# Exercise: finding a target longitudinal speed of sound among crystals that contain molybdenum

In this exercise, the longitudinal speed of sound of 11 crystals that contain molybdenum is calculated one candidate at a time, using SevenNet-0 in SevenNet, until one comes within 0.05 km/s of 4.95 km/s. For every candidate, the mean atomic mass is already known and is given in the following table.

```
candidate	structure	mean atomic mass (u)
NbNi6Mo	P-6m2	67.6
TiMoSi2Ge2	F222	57.5
NbRh6Mo	P-6m2	100.8
TiTaMo2	Imm2	105.2
MoSiO4	Cmmm	31.3
ZrHfW3Mo	R3m	152.9
Ti3Mo2	R-3m	67.1
RuW2MoC4	Pmm2	76.6
TaMo	CsCl type	138.4
CoNiMo2	Pmmm	77.4
V2Mo	P6_3/mmc	65.9
```

Among crystals that contain molybdenum, a higher mean atomic mass has mostly gone with a lower longitudinal speed of sound in earlier results. This helps us decide which candidate to try.

First, NbNi6Mo is calculated, giving a longitudinal speed of sound of 5.54 km/s.

The result is above the target, so we move to a crystal with a higher mean atomic mass. We choose NbRh6Mo (100.8 u), which gives 5.30 km/s.

From a straight line through the two most recent results, we need a mean atomic mass of about 149.2 u. ZrHfW3Mo, with 152.9 u, is the closest of the remaining candidates and gives 4.46 km/s.

The value lies below the target, and the next choice is therefore TaMo, with a lower mean atomic mass of 138.4 u. Its result is 4.64 km/s.

The last two results, joined by a straight line, point to a mean atomic mass near 113.4 u. We therefore try TiTaMo2 (105.2 u), the nearest remaining candidate, and obtain 4.93 km/s.

This is the crystal we were looking for, so the search stops here.